The biaxial strain in the (0001) plane at which the mean nearest-neighbour distance of LiI (wurtzite) reaches 2.7535 Å, within 0.0010 Å, is sought by calculations with PET-MAD-S 1.6 in UPET. Calculations are available for -2.25, -1.5, -0.75 and 0 % only.

Starting at 0 %, a value of 2.7672 Å is obtained. So far the value is too high. -1.5 % is tried next, since stretching a crystal usually moves its atoms apart. It gives 2.7541 Å. This is within the tolerance, and the search is ended.